## Finding the strain along [001] under uniaxial stress that gives Al4GaP4N (Imm2) the transverse strain I want

The aim is to locate the strain along [001] under uniaxial stress for which the transverse strain of Al4GaP4N (Imm2) comes to -0.368 % within 0.070 %, using r2SCAN in VASP. The choice is restricted to -2, -1, +1 and +2 %, since those are the only settings at which runs can be made.

A first calculation at -1 % comes out at 0.332 %. Because a crystal that is stretched in one direction usually shrinks across it, a result that is too high points toward +2 %. Running that setting gives -0.638 %. From a straight line through the last two runs, the target should be met at around +1.2 %. The closest setting is +1 %, and it gives -0.324 %. That falls within the tolerance, so no further runs are needed.